Finding the pressure that gives PtTeSe (P3m1) a chosen lattice parameter a

For PtTeSe (P3m1), the task is to find the pressure at which the lattice parameter a equals 3.905 Å to within 0.001 Å. The runs below are PBE+D3(BJ) calculations done in VASP. Keep in mind that the settings are fixed in advance. Only 0, 1, 2 and 3 GPa can be used.

The first run, at 0 GPa, gives 3.922 Å.

At this point the value is too high. It is known that pressure usually shortens the lattice parameters, so the search moves to 1 GPa. The result there is 3.913 Å.

A linear estimate from the last two runs puts the target near 1.9 GPa. The nearest setting we can use is 2 GPa. It gives 3.905 Å.

That is close enough to 3.905 Å, and no further runs are needed.